The question here is at which pressure the volume per atom of RhRu (C2) comes to 12.95 Å³, to within 0.03 Å³. Calculations with AM05 in VASP 6.6.1 are used to find it. Calculations can be run only at the settings 0, 4, 8, 12 and 16 GPa.

We begin at 0 GPa, which gives 13.24 Å³. We know that pressure lowers the volume per atom. With the current value too high, this points to 8 GPa as the next setting, and the run there gives 12.94 Å³. Since this falls within the tolerance, the search ends after two runs.